**Finding a crystal with the right ionisation energy among films with (11-20) faces**

We have 9 films with (11-20) faces, and we want the one whose ionisation energy comes to 5.791 eV, give or take 0.070 eV. Each candidate gets its own PBE calculation in Quantum ESPRESSO.

Here is the band gap for each candidate, known from earlier calculations:

```
candidate	crystal structure	film	band gap (eV)
Ga3B2SbAs4(11-20)	R3m	7.7 Å	0.850
GaAlSb2(11-20)	P3m1	6.6 Å	0.481
GeSn4Te4Se(11-20)	R3m	4.4 Å	0.806
Cd5Se4S(11-20)	R3m	8.7 Å	1.399
Li2WGeO6(11-20)	R-3	10.1 Å	2.171
MgZn4S5(11-20)	R3m	5.8 Å	2.721
GaInAsP(11-20)	P3m1	8.3 Å	1.374
BaSrF4(11-20)	R-3m	8.6 Å	5.466
In2SbAs(11-20)	R3m	6.8 Å	0.392
```

Among films with (11-20) faces, earlier results show that a larger band gap mostly comes with a higher ionisation energy. This guides which candidate we try next. We begin with GaAlSb2(11-20). The calculation gives 4.980 eV. This is below the target. The next crystal is Li2WGeO6(11-20), whose band gap of 2.171 eV is larger. It gives 6.562 eV. If we draw a straight line through the last two points, the target sits near a band gap of 1.347 eV. The nearest remaining candidate is GaInAsP(11-20), at 1.374 eV, which gives 5.265 eV. A straight line through the two latest results crosses the target at a band gap of about 1.697 eV. So we pick Cd5Se4S(11-20), with 1.399 eV, and get 5.795 eV. That matches the target of 5.791 eV, and we can stop after four runs.